**Finding the biaxial strain in the (0001) plane at which CaZn2P2 (P-3m1) reaches a target volume per atom**

At which biaxial strain in the (0001) plane does the volume per atom of CaZn2P2 (P-3m1) reach 18.15 Å³, within 0.08 Å³? This question is answered by calculations with PBEsol in VASP. Calculations can be carried out only at the following settings: -3, -1.5, 0, +1.5 and +3 %.

Starting at +3 %, the value comes out as 19.33 Å³. The value obtained so far is too high. Since stretching a crystal usually gives it more volume, the next run uses +1.5 %, which gives 18.93 Å³. From the last two runs, a linear estimate gives about -1.4 %. The next run is made at -1.5 %, the setting closest to it, with the result 18.13 Å³. The result falls within the tolerance, and the search stops after three runs.

The table below lists all runs described above, in the order in which they were carried out.

| strain (%) | volume per atom (Å³) |
|---|---|
| 3 | 19.33 |
| 1.5 | 18.93 |
| -1.5 | 18.13 |